Which of 8 crystals that contain aluminium comes to a minimum direct gap of 3.385 eV, within 0.100 eV? Calculations with revPBE in PySCF 2.15.1, made one candidate at a time, answer this. All structures had first been relaxed using PBEsol.

For all candidates the mean atomic mass is known beforehand, as shown here.

\begin{tabular}{lrr}
\hline
candidate & structure & mean atomic mass (u) \\
\hline
Sc5AlN6 & P-6m2 & 27.98 \\
YAl3N4 & P3m1 & 28.23 \\
AlGa5N6 & P3m1 & 38.30 \\
Al3Ga3AsP5 & P3m1 & 43.33 \\
GaAl3N4 & P3m1 & 25.84 \\
AlGaIn2Sb4 & P-4m2 & 101.67 \\
AlIn5N6 & P3m1 & 57.09 \\
Al2SbAs & P3m1 & 62.66 \\
\hline
\end{tabular}

In earlier results for crystals that contain aluminium, those with a higher mean atomic mass mostly had a smaller minimum direct gap. I relied on this when choosing the next candidate.

I began with AlIn5N6, which gave 0.167 eV. This is too low, so I turned to a crystal with a lower mean atomic mass: GaAl3N4, whose mean atomic mass is 25.84 u. It gave 3.447 eV. With this result inside the tolerance, this crystal is the one sought, found after two runs.